We look for a crystal with a density of 6.43 g/cm³, allowing 0.10 g/cm³. There are 10 candidates, all crystals of space group Cmmm. The calculations use PBEsol in VASP, one candidate at a time. For every candidate, the mean atomic mass is already available:

| candidate | mean atomic mass (u) |
|---|---|
| ZrHfTi2O8 | 41 |
| ScAsO4 | 31 |
| Sn4TeSe3 | 105 |
| HfNbAl6 | 54 |
| Ir3RuSi8 | 75 |
| GaCo2 | 63 |
| CaZr2PbO6 | 53 |
| CuSbF4 | 44 |
| NbV2MoO8 | 35 |
| LaIn2Pd | 119 |

For crystals of space group Cmmm, those with a higher mean atomic mass mostly have a higher density. This guides the choice.

1. We begin with NbV2MoO8 and get 5.52 g/cm³.
2. Below the target. The next candidate, CaZr2PbO6, has a higher mean atomic mass of 53 u. It gives 6.47 g/cm³.

The result meets 6.43 g/cm³. This is the crystal we sought, found after two runs.